For Si2GeO6 (C222), the task is to tune the strain along [100] under uniaxial stress until the transverse strain is -0.75 %, within 0.07 %. Each setting is calculated with PET-OMat-S in UPET. The calculations can be done at -2, -1, +1 and +2 % and at no other settings.

The first run, at -1 %, gives 0.34 %. Our current value was too high. Physics helps here: a crystal that is stretched in one direction usually shrinks across it. That fixes the side of the next setting, +1 %, and the run there gave -0.36 %. A linear estimate from the two most recent runs gives about +2.1 %. The nearest available setting is +2 %, which yields -0.72 %. This result is inside the tolerance, so the search is complete.

The following table gives every run from this report, listed in the order in which it was done.

```
strain (%)  transverse strain (%)
-1                           0.34
1                           -0.36
2                           -0.72
```